At what biaxial strain in the (110) plane does the minimum direct gap of ZrTi3O8 (P-4m2) come to 2.035 eV, within a tolerance of 0.006 eV? Calculations with rev-vdW-DF2 in CP2K are used to find out. For this question the available runs cover -3.6, -2.4, -1.2 and 0 % only.

The first run, at −1.2 %, gives 2.130 eV. This is too high, and since a single run does not show which way to go, a second one is made at −2.4 %, giving 2.090 eV. By a linear estimate from the last two runs, the target should lie near −4.0 %. Using the closest available setting, −3.6 %, gives 2.038 eV. With this the result falls inside the tolerance, so no further runs are needed.

Below, the same runs are set out one per row, following the order in which they were made.

| strain (%) | minimum direct gap (eV) |
|---|---|
| −1.2 | 2.130 |
| −2.4 | 2.090 |
| −3.6 | 2.038 |